The question is which of 9 single layers comes within 3.00 N/m of an in-plane Young's modulus of 22.07 N/m. Calculations with SevenNet-l3i5 in SevenNet check one candidate at a time.

From earlier calculations, the candidates have the following mean nearest-neighbour distances:

```
candidate  mean nearest-neighbour distance (Å)
ZrHfBr2N2                               2.4006
TiSe2                                   2.5665
TaSbC2                                  2.1001
SnO2                                    2.1258
VCrCl6                                  2.3635
PbSe                                    2.8328
Cd5SnO6                                 2.2030
PbIBr                                   3.1497
NbSbC2                                  2.1070
```

Among single layers, earlier results show that a larger mean nearest-neighbour distance mostly goes with a lower in-plane Young's modulus. This guides the choice. We start with TaSbC2. Its in-plane Young's modulus comes out as 106.99 N/m. Since the value is too high, we choose PbSe, whose mean nearest-neighbour distance is larger at 2.8328 Å. Its result is 38.93 N/m. The result exceeds the target. We move to a larger mean nearest-neighbour distance and pick PbIBr (3.1497 Å), which gives 13.09 N/m. No candidate is left to try in the range that matters. The rule guiding the search, together with the results so far, puts the mean nearest-neighbour distance of the wanted crystal between 2.8328 Å and 3.1497 Å. The closest value so far is 13.09 N/m, for PbIBr. The search ends here.